### A target longitudinal speed of sound among crystals that contain calcium

Which of 15 crystals that contain calcium has a longitudinal speed of sound of 5.565 km/s, within 0.100 km/s? To answer this, MACE-MPA-0 calculations are run in MACE on one candidate after another. For all candidates the mean atomic mass is available in advance, as shown below.

| candidate | structure | mean atomic mass (u) |
|---|---|---|
| Ba3CaN2O | P4/mmm | 70.9 |
| CaZnO2 | Cmmm | 34.4 |
| Ca2MgO3 | P-3m1 | 25.4 |
| CaMgHf2P4 | P4/mmm | 68.2 |
| Ca2Ti2SO5 | Fmm2 | 28.8 |
| Ca6SiCO2 | Fm-3m | 31.3 |
| CaTiO3 | cubic perovskite | 27.2 |
| Ca2TiTaO6 | Fm-3m | 40.5 |
| Ca2AlRuO6 | Fm-3m | 30.4 |
| SrCa2PbO | P4/mmm | 78.2 |
| Ca4ZnO5 | I4/mmm | 30.6 |
| Ca2RuH6 | Fm-3m | 20.8 |
| Ca2LaRuO6 | R-3 | 41.6 |
| Ba3CaRu2S9 | P-3m1 | 62.8 |
| Ca6AuSiN2 | Fm-3m | 49.4 |

Earlier results suggest a useful rule for crystals that contain calcium: where the mean atomic mass is higher, the longitudinal speed of sound is mostly lower. The search followed this rule in choosing candidates. For Ca2TiTaO6, the first candidate, the longitudinal speed of sound is 7.213 km/s. The value exceeds the target, and the search therefore moves to a higher mean atomic mass. For Ba3CaRu2S9, with a mean atomic mass of 62.8 u, the result is 4.318 km/s. By a linear estimate from the last two runs, the target lies at a mean atomic mass of about 53.2 u. The calculation for the nearest remaining candidate, Ca6AuSiN2 with 49.4 u, gives 5.290 km/s. A straight line through the last two results puts the target at a mean atomic mass of about 45.6 u. Of the remaining candidates, Ca2LaRuO6 comes nearest, with 41.6 u, and it gives 6.154 km/s. At this point the search comes to an end without a match. Taken together, the results so far and the rule that guided the search place the wanted crystal at a mean atomic mass between 41.6 u and 49.4 u, yet none of the candidates not yet tried falls in that interval. The closest result was that of Ca6AuSiN2, at 5.290 km/s.